Films that contain magnesium: picking a crystal by its surface energy

The search covers 10 films that contain magnesium. The goal is a surface energy of 0.210 J/m² within 0.050 J/m², calculated for each candidate in turn with PBEsol in the unnamed code. We start from known values. The next table gives the mean nearest-neighbour distance of each candidate from earlier work.

\begin{tabular}{lrrr}
\hline
candidate & crystal structure & film & mean nearest-neighbour distance (Å) \\
\hline
MgGeO3(10-11) & R-3 & 16.4 Å & 1.8785 \\
Mg3Zn2O5(110) & I4/mmm & 8.5 Å & 2.0982 \\
MgAl5(010) & C2/m & 5.8 Å & 2.8078 \\
MgSi(010) & P-1 & 17.3 Å & 2.5640 \\
MgTiO3(11-20) & R3c & 7.6 Å & 1.8736 \\
MgZnSe2(11-20) & R3m & 6.1 Å & 2.4297 \\
Mg2Zn3CdO6(10-10) & P31m & 5.0 Å & 1.9196 \\
MgBi2O6(100) & P4\_2/mnm & 7.3 Å & 2.0465 \\
MgZnHgTe3(100) & Imm2 & 4.5 Å & 2.6551 \\
Mg2SnS3(010) & Immm & 5.5 Å & 2.5295 \\
\hline
\end{tabular}

The choice follows a trend from earlier results for films that contain magnesium. Where the mean nearest-neighbour distance is larger, the surface energy is mostly lower.

For Mg2Zn3CdO6(10-10), the first candidate, you obtain 1.214 J/m². The result lies above the target. You move to a larger mean nearest-neighbour distance and pick MgZnHgTe3(100) (2.6551 Å), which yields 0.238 J/m². With 0.238 J/m², MgZnHgTe3(100) is close enough to 0.210 J/m², and you stop after two runs.